This section looks for the pressure at which the Fermi velocity of TaB2 (P6/mmm) is 8.65 ×10⁵ m/s, within 0.02 ×10⁵ m/s. All runs use PBE in Elk 10.4.9. Calculations can be carried out only at the following settings: 0, 2, 4 and 6 GPa.

The first run, at 0 GPa, gives 8.48 ×10⁵ m/s. Because the opening run used the extreme setting and fell short of the target, the remaining options all lie on one side of it. Next in line is 2 GPa, with a result of 8.55 ×10⁵ m/s. Next, a linear estimate through the last two runs gives about 4.9 GPa, so the run is made at 4 GPa, the nearest available. It gives 8.62 ×10⁵ m/s. A run further on, at 6 GPa, follows because the last step went the right way but stopped short. It gives 8.70 ×10⁵ m/s. Results for the neighbouring settings 4 GPa and 6 GPa lie on either side of the target of 8.65 ×10⁵ m/s, and both miss the tolerance. Closest is 4 GPa, which gives 8.62 ×10⁵ m/s. A linear estimate between the two puts the target at about 4.8 GPa.